For NaBr (rock salt), the biaxial strain in the (001) plane that gives a minimum direct gap of 5.212 eV, within 0.010 eV, is sought with HSE06 calculations in VASP. Structures were relaxed beforehand with PBEsol. Runs can be made at 0, +1.5, +3 and +4.5 % and at no other settings.

The first run, at 0 %, gives 5.444 eV. The first run used the extreme setting and gave a value that is too high, so only settings on one side remain. The next is +1.5 %, which gives 5.360 eV.

A linear estimate from the last two runs puts the target near +4.1 %. The closest setting, +4.5 %, yields 5.206 eV. The result lies within tolerance, and the search is complete after three runs.